### Effect of strain along [001] under uniaxial stress on the band gap of Al2SbP (P-4m2)

The aim is to find the strain along [001] under uniaxial stress at which the band gap of Al2SbP (P-4m2) reaches 1.17 eV, within 0.01 eV. This is determined by calculations with HSE06 in PySCF. The crystal structures were relaxed beforehand with PBEsol, a different method from the one used for these values. The setting can take only the values -0.75, 0, +0.75 and +1.5 %, and no others are available for calculation.

The search begins at 0 %, where the result is 1.20 eV. Since the value is too high and its dependence on the setting is not yet known, a further run is made at +1.5 %. It gives 1.14 eV. A linear estimate from the last two runs places the target near +0.75 %. The closest available setting is +0.75 %, which gives 1.17 eV. This satisfies the tolerance. In total the search comprised three runs.